Which pressure gives W5Mo3 (P2) a density of 16.63 g/cm³, to within 0.04 g/cm³? Calculations with EAM in LAMMPS are used to find out. Consider only 0, 4, 8, 12 and 16 GPa, since runs at any other setting are not possible here.

We begin at 0 GPa and obtain 15.83 g/cm³. The current result is too low. It is known that pressure raises the density. The search therefore moves to 4 GPa, which gives 16.04 g/cm³. The line through the two most recent results meets the target at roughly 15.2 GPa. Rounded to an available setting, this is 16 GPa, giving 16.62 g/cm³. This lies within the tolerance, and the search ends.